A target minimum direct gap among crystals of space group P-3m1

This search goes through 11 crystals of space group P-3m1 to find a minimum direct gap of 1.371 eV, within 0.100 eV. One candidate is calculated at a time, using r2SCAN in VASP. The structures were relaxed with a different method, PBE+D3(BJ), before these calculations. The known mean atomic masses of the candidates are listed below.

\begin{tabular}{lr}
\hline
candidate & mean atomic mass (u) \\
\hline
MgAl2H8 & 7.8 \\
Zr3Se2S4 & 62.2 \\
Sn3Se2S4 & 71.4 \\
ZrHfSe4 & 97.6 \\
GaInSe2 & 85.6 \\
ZrTe2O8 & 43.1 \\
SnSeS & 76.6 \\
ZrMo2O8 & 37.4 \\
Zn2Ga2S5 & 47.8 \\
HfSeS & 96.5 \\
Al2GaN3 & 27.6 \\
\hline
\end{tabular}

The search relies on a trend seen in earlier results for crystals of space group P-3m1. Those with a higher mean atomic mass mostly have a smaller minimum direct gap.

1. ZrHfSe4 is calculated first. The result is 1.255 eV.
2. Too low. The search moves to a lower mean atomic mass and takes HfSeS (96.5 u). Its result is 1.304 eV.

This is the crystal the search was aiming for.